Calculations with PET-OMAD-S in UPET were used to determine the biaxial strain in the (100) plane at which the volume per atom of Ga3AlAs4 (Pmm2) reaches 23.4 Å³, within 0.1 Å³. No settings other than -2, -1, 0, +1 and +2 % were considered in the calculations.

The value obtained in the first run, at -2 %, is 22.2 Å³.

The next run used -1 %, which gave 22.5 Å³. This setting was chosen on the side indicated by physics, since stretching a crystal usually gives it more volume and the preceding value was too low.

A straight line through the last two runs reaches the target at about +2.0 %. The nearest available setting is +2 %, which gives 23.4 Å³.

The target 23.4 Å³ is thereby reached within the tolerance, and no further runs were made.